Here we search 12 point defects in crystals that contain tungsten for one whose change in volume per atom comes to −1.255 % within 0.200 %. Calculations with PBE+D3(BJ) in GPAW are run for one candidate at a time. For each candidate, the distance to the site's neighbours is known from previous calculations. These values are collected here.

| candidate | crystal structure | defect | mean distance to neighbours (Å) |
|---|---|---|---|
| WSnSeS3 | P3m1 | Bi-doped, −1% biaxial strain in the (0001) plane, cell of 24 atoms | 2.88 |
| WMoS4 | R3m | As-doped, +1% biaxial strain in the (0001) plane, cell of 24 atoms | 2.54 |
| W2Se3S | P-3m1 | 16.7% P | 2.43 |
| W3SeS5 | Cm | Ta-doped, cell of 27 atoms | 2.46 |
| NbWSe4 | P-6m2 | Ga-doped, cell of 24 atoms | 2.61 |
| Ta2WMoS8 | Pmm2 | 6.25% Cl | 2.50 |
| NbWTeSe3 | Pm | 16.7% P | 2.45 |
| WS2 | P6_3/mmc | 25% N, +3% biaxial strain in the (0001) plane | 2.08 |
| TaW3Se8 | P-6m2 | 12.5% P | 2.42 |
| NbWTeS3 | P3m1 | Cl-doped, cell of 24 atoms | 2.55 |
| WMoSeS3 | Pm | P-doped, cell of 24 atoms | 2.41 |
| WMo3Te4S4 | Pm | 25% P | 2.42 |

For point defects in crystals that contain tungsten, earlier results show that the distance to the site's neighbours and the change in volume per atom mostly rise together, so that a larger distance to the site's neighbours goes with a larger change in volume per atom. We used this trend to pick the next candidate.

We start with P-doped WMoSeS3. Its change in volume per atom is −1.671 %. That lies below the target, so we move to NbWTeSe3 with 16.7% P, which has a larger distance to the site's neighbours of 2.45 Å. The calculation gives −1.300 %. With this result the crystal meets the requirement, and the search stops.